Strain along [001] under uniaxial stress required for a target mean nearest-neighbour distance in HfTiO4 (P2_1)

This section finds, by PET-OMat-S calculations in UPET, the strain along [001] under uniaxial stress at which the mean nearest-neighbour distance of HfTiO4 (P2_1) comes within 0.0006 Å of 1.9915 Å. Calculations are available only at 0, +1, +2 and +3 %.

At +3 %, the calculation yields 1.9852 Å. Run 1 was placed at a boundary setting and returned a value below the target. All remaining candidates lie on one side of it. The next run, at +1 %, returned 1.9903 Å. Since the change was in the right sense but too small, 0 % is tried next, giving 1.9932 Å. Between the adjacent settings 0 % and +1 % the result passes the target 1.9915 Å, but neither value is within the tolerance. The nearest result belongs to +1 % and is 1.9903 Å. Interpolating linearly, the target would be reached at about +0.6 %.